# Picking out one of the crystals of space group P2_13 with a given transverse speed of sound

Which of these 12 crystals of space group P2_13 has a transverse speed of sound of 1.501 km/s, give or take 0.100 km/s? We go through them one by one, computing the transverse speed of sound with PET-MAD-S 1.6 in UPET.

To guide the choice, this is the mean atomic mass of every candidate, already known:

```
candidate	mean atomic mass (u)
AlRu	64.0
PdSi	67.3
OsPb	198.7
IrSi	110.2
BaPtSn	150.4
PtSbAs	130.6
NiSi	43.4
BaPtPb	179.9
RuGe	86.8
CoSi	43.5
FeSi	42.0
RuSi	64.6
```

So, going by earlier results for crystals of space group P2_13, a higher mean atomic mass mostly means a lower transverse speed of sound, and that is how the candidate is chosen. The first candidate is RuGe, with a transverse speed of sound of 2.580 km/s. The value lies above the target. A crystal with a higher mean atomic mass should help, so BaPtSn (150.4 u) is next, giving 1.434 km/s. So the search stops here, since this crystal is the one we were after, found after two runs.